### Searching over biaxial strain in the (001) plane for a target volume per atom in Ge7SnSe6S2 (Pm)

For Ge7SnSe6S2 (Pm), we look for the biaxial strain in the (001) plane that gives a volume per atom of 23.523 Å³ (within 0.060 Å³). Calculations with rev-vdW-DF2 in VASP 6.6.1 will tell us. We can only run the calculation at a fixed set of settings. These are -1.6, -0.8, 0, +0.8 and +1.6 %.

The first run is at +0.8 %. It gives 23.697 Å³. So far the value is too high. Since stretching a crystal usually gives it more volume, the search moves to 0 %. That run gives 23.399 Å³. Here we must stop. The results for 0 % and +0.8 % bracket the target of 23.523 Å³. Yet both miss the tolerance, and there is no setting between them. We report 0 % as the closest, with 23.399 Å³. Linear interpolation puts the target near +0.33 %.